My aim is a crystal among 13 crystals of three elements with a transverse speed of sound of 3.133 km/s, give or take 0.070 km/s. I run SevenNet-0 calculations in SevenNet for one candidate after another. The table below gives the volume per atom of each candidate, as known from earlier calculations.

```
candidate  structure  volume per atom (Å³)
Ti2CrN3         Immm                   9.3
NbRuO4        P2_1/c                  10.6
NbWSi2        Pmc2_1                  15.0
Al6Sb5As        P3m1                  29.1
Sc3AlN4       P4/mmm                  10.8
LaGdO3          P3m1                  15.6
MgGa2Se4         I-4                  26.2
Co3Ni4Ag        P2/m                  11.7
Nb2Co3Mo        R-3m                  13.9
TaAlRu2       P4/mmm                  14.7
TiNb2C          R-3m                  15.1
Hf2Nb3N5      I4/mmm                  11.4
GaInO3           R3c                  11.5
```

I used a trend from earlier results for crystals of three elements. Those with a larger volume per atom mostly have a lower transverse speed of sound.

The first candidate is GaInO3, with a transverse speed of sound of 2.972 km/s.

The value is below the target. I therefore chose Sc3AlN4, with its smaller volume per atom of 10.8 Å³, and got 5.431 km/s.

Since the result is too high, I moved to Hf2Nb3N5, whose volume per atom is larger at 11.4 Å³. The result is 3.144 km/s.

This crystal is the one that matches the target of 3.133 km/s, so the search is complete.